We look for the share of F replaced by H that brings the band gap of BaClF (P4/nmm) to 4.07 eV, to within 0.05 eV, calculating with PBE+D3(BJ) in CP2K. The calculations start from structures that had already been relaxed with PBE. The settings available for the runs were 0, 25, 50, 75 and 100 %, and no others.

The first run, at 0 %, gives 5.83 eV.

Because the starting setting was already at the edge of the range, a result that is too high leaves the search with only one direction to move in. Trying 50 % next gives 4.19 eV.

The last step went the right way but not far enough, so we go further, to 75 %. It gives 4.07 eV.

Since the result now agrees with the target within the tolerance, no further runs are needed.